The question here is what thickness of a film with (311) faces brings the mean nearest-neighbour distance of Rh (fcc) to 2.6207 Å, to within 0.0060 Å. Calculations with PET-MAD-S 1.6 in UPET 0.3.1 answer it. Calculations were possible at 4.6, 6.8, 9.1 and 11.4 Å, and at no other settings.

The first calculation, at 9.1 Å, gives 2.6088 Å. That's too low, and one run doesn't show which way to go, so the next is at 4.6 Å. It gives 2.4593 Å.

The last step went the wrong way, so next is 11.4 Å, on the other side. It gives 2.6244 Å. That is within the tolerance, so the search stops here.